We next determine the share of Ga replaced by Al that gives Ga5InAs6 (P3m1) a formation energy of −0.388 eV/atom, within 0.006 eV/atom, through a series of PBEsol calculations in SIESTA 5.4.2. Runs are available at 0, 20, 60, 80 and 100 % and at no other settings.

At 80 %, the starting point, the result is −0.368 eV/atom. This is too high. We needed a second point to see which direction helps and chose 60 %, which gives −0.345 eV/atom.

Following a straight line through the two most recent runs, we expect the target around 97 %. At 100 %, the nearest available setting, we obtain −0.390 eV/atom. This is close enough to −0.388 eV/atom to satisfy the tolerance, and the search stops at this point.